Searching crystals that contain thallium for a set density

Among 13 crystals that contain thallium, the aim was a density of 6.45 g/cm³ to within 0.20 g/cm³. Each candidate was calculated in turn with PET-MAD-S 1.6 in UPET.

Each candidate's mean atomic mass, known beforehand, is listed here.

```
candidate      structure  mean atomic mass (u)
TlCuSeS              P-4                 94.74
InTlBi2           P4/mmm                184.29
Mg2GaTl            F-43m                 80.68
Tl3AsS3              R3m                112.03
KTlBr2             P-3m1                100.82
Ga5Tl3C6              Pm                 73.84
Tl4TeC2S             R3m                125.15
Mg10InTl              C2                 46.85
Na8Tl2Br2ClF7         Pm                 46.05
GaInTlSb3           Imm2                125.70
AlGaTlP3            Imm2                 65.67
Na2AlTlCl6        P4/mmm                 49.00
TlI            rock salt                165.64
```

Earlier results for crystals that contain thallium showed that those with a higher mean atomic mass mostly had a higher density, and this guided the choice. We started with Tl4TeC2S, which gave 8.29 g/cm³. The result was above the target, so Mg2GaTl came next, at a lower mean atomic mass of 80.68 u. It gave 5.87 g/cm³. The linear estimate pointed to a mean atomic mass of about 91.34 u. Among the remaining candidates, TlCuSeS was nearest with 94.74 u, and it gave 6.60 g/cm³. This was the crystal being looked for, and the search ended there.